For a set of 8 crystals that contain zinc, a candidate with a longitudinal speed of sound of 3.4 km/s, within 0.1 km/s, was sought. The calculations were performed with UPET 0.3.1 and PET-OMat-S, one candidate at a time.

The mean atomic mass of each candidate, which is already known, is listed in the following table.

```
candidate          mean atomic mass (u)
Zn2SiSnP4 (I-4)                      50
Zn4CdTe2Se2S (Cm)                    82
Zn5Hg2Te6S (R3m)                    109
ScZnSi (P-6m2)                       46
NaZnGe (P4/nmm)                      54
Mg2Zn2SeS3 (P3m1)                    44
ZnPbS2 (R-3m)                        84
ZnCdW2Se8 (P2)                       98
```

Among crystals that contain zinc, a higher mean atomic mass has been found in earlier results to go mostly with a lower longitudinal speed of sound, and the selection was guided accordingly.

A value of 3.2 km/s was obtained for the first candidate, ZnCdW2Se8.

The result lay below the target. Accordingly, a candidate with a lower mean atomic mass was selected, namely ZnPbS2 (84 u), which gave 3.4 km/s.

With this value, the crystal sought was found, and no further candidates were examined.